At which pressure does the volume per atom of Nb3RuCN2 (I4mm) come to 11.97 Å³, within 0.02 Å³? This is answered by SevenNet-0 calculations carried out in SevenNet. Calculations can be carried out only at 0, 2, 4 and 6 GPa.

The first run, at 0 GPa, gives 12.09 Å³. It is known that pressure lowers the volume per atom. With the current value too high, 4 GPa was therefore chosen next, and 11.92 Å³ was obtained. From a straight line through the last two results, the target is expected at about 2.8 GPa. The run at 2 GPa, the nearest possible, gives 12.00 Å³. The search ends without a match. The results for 2 GPa and 4 GPa, which are adjacent settings, bracket 11.97 Å³, yet both fall outside the tolerance. 2 GPa comes closest, at 12.00 Å³. Linear interpolation places the target at roughly 2.7 GPa.